# Tuning the band gap of ZnO (wurtzite) through the share of Zn replaced by Cd

We ask at which share of Zn replaced by Cd the band gap of ZnO (wurtzite) reaches 0.15 eV within 0.02 eV, and answer this with r2SCAN+SOC calculations in the unnamed code. We compute this quantity only at 0, 33.3, 50, 83.3 and 100 %.

At 33.3 %, the calculation yields 0.66 eV. This is too high, and a single run does not show which way to go, so we add a second run at 50 %, which gives 0.46 eV.

A linear estimate from the last two runs puts the target near 76 %, so we run at 83.3 %, the closest available setting, and obtain 0.21 eV. This moves toward the target without reaching it. A further step to 100 % gives 0.15 eV. With this value inside the tolerance around the target of 0.15 eV, the search concludes.

We summarize all of these runs below, in the order in which they were made.

\begin{tabular}{lr}
\hline
share replaced (\%) & band gap (eV) \\
\hline
33.3 & 0.66 \\
50 & 0.46 \\
83.3 & 0.21 \\
100 & 0.15 \\
\hline
\end{tabular}